The search looks among 12 crystals that contain lead for one with a formation energy of -2.230 eV/atom ± 0.100 eV/atom. Candidates are calculated one by one with MACE-MPA-0 in MACE. Earlier calculations give the volume per atom of each candidate, listed below.

| candidate | structure | volume per atom (Å³) |
|---|---|---|
| Nb6GaPb | Pm-3 | 18.4 |
| BeCdSnPbAs4 | I-4 | 26.4 |
| YTaPb2O6 | Pmm2 | 16.2 |
| CaNb2PbO6 | P4/mmm | 13.5 |
| Pb6SeS5 | P-3m1 | 27.7 |
| HgPb3Te2S2 | P4/mmm | 31.0 |
| Hf4ZnPbC2 | P-6m2 | 17.2 |
| Sr2Ag2PbAs | P-6m2 | 28.5 |
| Zn4PbS5 | I-4m2 | 22.7 |
| Zr2SnPb3O9 | Cm | 15.0 |
| BePbS2 | R3m | 22.5 |
| Cu4Hg2GePbSe2S6 | Cm | 22.5 |

Within crystals that contain lead, earlier results link a larger volume per atom to a higher formation energy in most cases. Candidates are chosen with this in mind. First, Pb6SeS5 is calculated. Its formation energy is -0.547 eV/atom. Since the value is above the target, the next candidate has a smaller volume per atom: Hf4ZnPbC2 at 17.2 Å³, giving -0.655 eV/atom. Too high. Next is CaNb2PbO6, whose volume per atom is smaller at 13.5 Å³. Result: -2.455 eV/atom. The last two results, on a straight line, place the target near a volume per atom of 14.0 Å³. We take Zr2SnPb3O9, the closest of the rest at 15.0 Å³, and obtain -2.248 eV/atom. With this result the crystal in question is found, after four runs.